**Searching crystals that contain gallium for a given band gap**

The task in this entry is to find, among 12 crystals that contain gallium, one whose band gap is 0.295 eV within 0.040 eV. Each candidate is calculated separately with WC in FLEUR MaX-R8.1. The structures used here had been relaxed beforehand with HSE06, not with the method of the calculations themselves.

The table below gives the known mean atomic mass of all candidates.

```
candidate   structure  mean atomic mass (u)
Ga3CuP2Se2      P-4m2                    62
GaInAsP          Pmm2                    73
SrGaSiH          P3m1                    47
GaBN2             R3m                    27
AlGaIn2N4        Cmmm                    48
Al2GaAg3S6       P31m                    53
Ga3CuP2S2       P-4m2                    50
GaCuTe2         I-42d                    97
Zn2GaAgSe4      I-42m                    78
GaAgO2           R-3m                    52
GaInCu2S4         I-4                    55
Ga2BAs2P         Imm2                    55
```

I choose candidates with the help of earlier results for crystals that contain gallium: in these, the mean atomic mass and the band gap mostly move in opposite directions, so a higher mean atomic mass points to a smaller band gap.

SrGaSiH comes first and gives 0.378 eV. That is too high, so I turn to a crystal with a higher mean atomic mass: AlGaIn2N4, whose mean atomic mass is 48 u. It gives 0.723 eV. Contrary to the rule of thumb, AlGaIn2N4 lands further from the target. The mean atomic mass evidently does not decide everything, and the search goes on. Since the result lies above the target, I choose a candidate with a higher mean atomic mass. It is GaInCu2S4 (55 u), and the result is 0.354 eV. Too high. I therefore pick Ga3CuP2Se2, whose mean atomic mass is higher at 62 u, and obtain 0.329 eV. This crystal meets the target of 0.295 eV, so the search ends here.